**Finding a suitable band gap among crystals that contain hafnium**

Which of 15 crystals that contain hafnium has a band gap of 3.05 eV, within 0.10 eV? The band gap was calculated for one candidate at a time with PBEsol in GPAW with local orbitals. The crystal structures used here had previously been relaxed with r2SCAN. The mean atomic mass is available for all candidates and is tabulated here.

```
candidate   structure  mean atomic mass (u)
Hf2Pt2SeS7         Cm                    88
HfTaNb2C4        Cmmm                    74
ZrHf5N6         P-6m2                    89
HfSi3O8          Immm                    33
Hf3Si2         P4/mbm                   118
HfSiO4         I4_1md                    45
Hf3SiO8          Immm                    58
HfSnO4         P2_1/c                    60
HfSi5Ge6           Cm                    63
Hf2Sn2SeS7         Cm                    75
HfSi2GeO8        Pmmm                    36
Hf2SiSnO8        Imm2                    53
HfWC             P3m1                   125
HfSi2O6          C222                    37
ZrHfSn2O8        P2_1                    53
```

In earlier results for crystals that contain hafnium, crystals with a higher mean atomic mass have mostly shown a smaller band gap. This observation is used to choose among the candidates.

For Hf2Pt2SeS7, the first candidate, the calculated band gap is 0.49 eV.

As the result falls short of the target, the search moves to a lower mean atomic mass. The next candidate, HfSiO4 (45 u), yields 3.10 eV.

This is the crystal that was looked for, and the search concludes after two runs.